At which biaxial strain in the (010) plane does the band gap of Zn2SiGeP4 (Pc) come to 1.09 eV, within 0.01 eV? Calculations with RPBE in GPAW 26.7.0 are used to answer this. The crystal structures were relaxed with r2SCAN before these calculations. No runs can be made at settings other than 0, +1.2, +2.4 and +3.6 %.

A first run at 0 % yields 1.17 eV. The first run used the setting at one end of the range. Its value was too high. Only settings on one side are left, so +1.2 % is next. It gives 1.10 eV. With this result the target of 1.09 eV is met within the tolerance, after two runs in total.